A computational search of crystals of space group Pm that contain sulfur for a specified band gap

Using mBJ in VASP, we calculate the band gap of 13 crystals of space group Pm that contain sulfur in sequence until one reaches 2.70 eV within 0.10 eV. All structures had been relaxed with r2SCAN prior to these calculations.

The following table gives the known mean atomic mass of every candidate.

| candidate | mean atomic mass (u) |
|---|---|
| Cd10Te8SeS | 113 |
| Pb4Te2SeS | 149 |
| ZnCd2HgS4 | 77 |
| Zn4TeSeS2 | 67 |
| Zn2Cd2TeSeS2 | 78 |
| Cd4TeSeS2 | 90 |
| KNaH2S2 | 21 |
| Mg3Zn2CdS6 | 42 |
| ZnHg3SeS3 | 105 |
| Cd2Hg6Te6SeS | 144 |
| Cd4TeSe2S | 96 |
| Cd4SeS3 | 78 |
| Mg4Ga2Ag2Se7S | 65 |

Earlier results for crystals of space group Pm that contain sulfur show that a higher mean atomic mass mostly goes with a smaller band gap, which guides the choice of candidates.

First, Cd2Hg6Te6SeS is calculated, yielding 0.29 eV. Since the value lies below the target, we choose Zn2Cd2TeSeS2, a crystal with a lower mean atomic mass (78 u). It returns 1.46 eV. Too low: the next candidate needs a lower mean atomic mass. Mg3Zn2CdS6, at 42 u, yields 3.68 eV. A linear estimate from the last two results places the target near a mean atomic mass of 58 u. The closest remaining candidate, Mg4Ga2Ag2Se7S at 65 u, yields 2.77 eV. This crystal meets the target of 2.70 eV within the tolerance, so the search stops here.